Goal of this workflow: among 9 crystals that contain sodium, find one whose minimum direct gap is within 0.100 eV of 1.111 eV. The candidates are calculated one at a time in VASP at the HSE06 level. The geometries going into these calculations come from a prior relaxation with PBEsol.

Each candidate's mean atomic mass is available from the outset and is listed below.

| candidate | structure | mean atomic mass (u) |
|---|---|---|
| Na3SbO4 | I-43m | 32 |
| NaNbS3 | R3c | 42 |
| NaCdSb | Pnma | 86 |
| Na3Sb | P6_3/mmc | 48 |
| NaNbO3 | Pm | 33 |
| NaLi5Sb2 | P3m1 | 38 |
| NaNbO2 | P6_3/mmc | 37 |
| Na5BrCl4 | R-3m | 34 |
| NaLi3H8N4 | C2 | 7 |

For crystals that contain sodium, earlier calculations suggest that as mean atomic mass rises, minimum direct gap tends to fall. The choice of the next candidate follows this trend.

We start with NaLi3H8N4, which gives 4.282 eV.

Above target. Going to a higher mean atomic mass, we calculate Na3Sb (48 u) and get 1.078 eV.

The result lies within the tolerance, which makes this crystal the answer.